To find the biaxial strain in the (001) plane at which TaNbN2 (Pmm2) had a mean nearest-neighbour distance of 2.241 Å, within 0.001 Å, a series of PET-OMat-S calculations was run in UPET. Runs were possible at 0, +1, +2 and +3 % and at no intermediate or further settings.

Starting at 0 %, the first result was 2.230 Å. The result up to this point had been too low. As stretching a crystal usually moves its atoms apart, +2 % lay on the side that should correct this, and it gave 2.249 Å. Drawing a straight line through the last two results placed the target near +1.2 %. The closest setting available was +1 %, and it gave 2.241 Å. That value was close enough to 2.241 Å, and no further runs were made. In total the search took three runs.